Among 14 crystals that contain nickel, I looked for one with a Young's modulus of 182 GPa, give or take 5 GPa. Each candidate was calculated separately with SevenNet-l3i5 in SevenNet 0.13.0.

Here is the formation energy for each candidate, taken from earlier calculations:

| candidate | structure | formation energy (eV/atom) |
|---|---|---|
| Co4Ni2Rh | R3m | 0.0299 |
| Ni4Si3Ge | P2_1 | -0.3685 |
| Ni3IrSi4 | Pm | -0.5606 |
| MnCoNi2 | P2/m | 0.0220 |
| Mg3Ni8Pd | P-4m2 | -0.1854 |
| Co3Ni5Si8 | Pm | -0.5296 |
| TaCoNiIr | Pmmm | -0.4035 |
| NiRu11 | Pmm2 | 0.0416 |
| Fe3CoNi5Pt3 | Pmm2 | -0.1367 |
| NiP2 | C2/c | -0.3917 |
| In5Ni6Pd | Imm2 | -0.1623 |
| MnFeNi9Pt | Amm2 | -0.0769 |
| MnFeCo3Ni3 | P4mm | -0.0126 |
| Ni2Ir3 | C2/m | 0.0328 |

Earlier results for crystals that contain nickel show that a higher formation energy mostly goes with a higher Young's modulus, so that's a useful guide for picking the next candidate.

First up: NiP2, with a Young's modulus of 128 GPa. The value falls short, so the search moves to a higher formation energy. In5Ni6Pd, with -0.1623 eV/atom, comes out at 100 GPa. In5Ni6Pd went in the opposite direction to what the formation energy suggested, so the formation energy is only a rough guide. Since the result is below the target, I picked a crystal with a higher formation energy, NiRu11 with 0.0416 eV/atom, and got 229 GPa. Going by a straight line through the last two results, the target sits at roughly -0.0327 eV/atom in formation energy. Next is MnFeCo3Ni3 (-0.0126 eV/atom), the closest match left, at 200 GPa. From the last two results, a linear estimate gives a formation energy of about -0.0462 eV/atom. Of the remaining crystals, MnFeNi9Pt is nearest with -0.0769 eV/atom. Its result is 199 GPa. Too high. Moving to a lower formation energy, the next candidate is Fe3CoNi5Pt3 (-0.1367 eV/atom), which gives 183 GPa. Fe3CoNi5Pt3 meets the target with 183 GPa, against 182 GPa, after six runs.